The search covers 14 crystals that contain sulfur. Its aim is a formation energy of -0.2177 eV/atom, within 0.0400 eV/atom. Each step is one calculation with PBEsol in GPAW 26.7.0. The table gives the known mean atomic mass for every candidate.

| candidate | mean atomic mass (u) |
|---|---|
| Li2MgSnSe3S (Pc) | 53.2 |
| LiGaS2 (Pca2_1) | 35.2 |
| Pb5Te2Se2S (Imm2) | 148.1 |
| Sr2TiSnS6 (P-3m1) | 53.4 |
| CoNiSeS (P3m1) | 57.2 |
| MgZn3SeS3 (Cm) | 49.4 |
| Ge2SeS3 (Imm2) | 53.4 |
| MgZnS2 (R-3m) | 38.5 |
| Cd2SeS (R-3m) | 84.0 |
| Mg4TeSe2S (P3m1) | 51.9 |
| MgZnCd2TeS3 (P1) | 67.3 |
| ScPb2PS6 (Fm-3m) | 68.3 |
| InPbS2 (P4/mmm) | 96.5 |
| HgPb5Te5S (Cm) | 158.9 |

Earlier results for crystals that contain sulfur show a trend. Those with a higher mean atomic mass mostly have a higher formation energy. This guides the choice of candidate. First, MgZnCd2TeS3 is calculated. It gives -0.7566 eV/atom. The result falls short. Next comes Pb5Te2Se2S, with a higher mean atomic mass of 148.1 u. The calculation gives -0.4395 eV/atom. A result that is too low calls for a higher mean atomic mass. The candidate HgPb5Te5S has 158.9 u. It yields -0.2321 eV/atom. This is the crystal sought. The search stops after three runs.